We look for a crystal among 12 crystals of space group Fm-3m with a density of 3.5 g/cm³, to within 0.3 g/cm³. Each candidate is calculated separately, using LDA in Quantum ESPRESSO.

For every candidate, the mean atomic mass is known beforehand and given below.

```json
[
  {"candidate": "Ca2RuH6", "mean atomic mass (u)": 20.81},
  {"candidate": "NbMo3", "mean atomic mass (u)": 95.19},
  {"candidate": "La2MnFeO6", "mean atomic mass (u)": 48.46},
  {"candidate": "La2TiVO6", "mean atomic mass (u)": 47.26},
  {"candidate": "Mg2HfTiO6", "mean atomic mass (u)": 37.10},
  {"candidate": "BaTi2PbO6", "mean atomic mass (u)": 53.63},
  {"candidate": "Sr2FeCoO6", "mean atomic mass (u)": 38.60},
  {"candidate": "Rb2MgZnH6", "mean atomic mass (u)": 26.67},
  {"candidate": "Ba2FeCoO6", "mean atomic mass (u)": 48.54},
  {"candidate": "Ca2FeCoO6", "mean atomic mass (u)": 29.09},
  {"candidate": "AuMo3", "mean atomic mass (u)": 121.21},
  {"candidate": "Ba2RuH6", "mean atomic mass (u)": 42.42}
]
```

For crystals of space group Fm-3m, earlier results suggest that the density is mostly higher when the mean atomic mass is higher. The choice of candidates follows this trend.

1. First up is Mg2HfTiO6, with a result of 5.2 g/cm³.
2. The target lies below this result, so the search continues with Ca2RuH6, which has a lower mean atomic mass of 20.81 u. It yields 3.6 g/cm³.

That settles it after two runs: this crystal is the one we were looking for.